# Finding the biaxial strain in the (001) plane that gives Ba2ZrTiO6 (Fm-3m) a chosen band gap

The band gap of Ba2ZrTiO6 (Fm-3m) should come to 2.365 eV, within 0.006 eV. The question is which biaxial strain in the (001) plane achieves this. Runs with PBEsol in VASP 6.6.1 are used to find out. The search is limited to 0, +0.5, +1 and +1.5 %. Runs cannot be made at any other setting.

The first run is at +1.5 %. It gives 2.251 eV. No setting lies past the one used first. That first value was too low. The search can therefore move in one direction only. It moves to +0.5 %, which gives 2.326 eV.

The last two runs suggest, on a straight line, a setting of about −0.02 %. The nearest available one is 0 %. At 0 %, the value is 2.365 eV. The target is met. The search ends here, after three runs.